The biaxial strain in the (001) plane is varied until the band gap of SiGe5N8 (I-4), calculated with LDA in CP2K 2026.2, lies within 0.030 eV of 2.297 eV. These calculations use structures previously relaxed with r2SCAN. Calculations are available only at -1, 0, +1 and +2 %.

The search starts at +1 %, which gives 2.247 eV. Too low, but a single run gives no direction. A second run at +2 % gives 2.094 eV. The last step went the wrong way, so the next run is at 0 %, on the other side. It gives 2.389 eV. Between 0 % and +1 % no further setting exists, although the target of 2.297 eV falls between their results. Neither is close enough. +1 % comes closest, at 2.247 eV, and a straight line through both results reaches the target at roughly +0.6 %.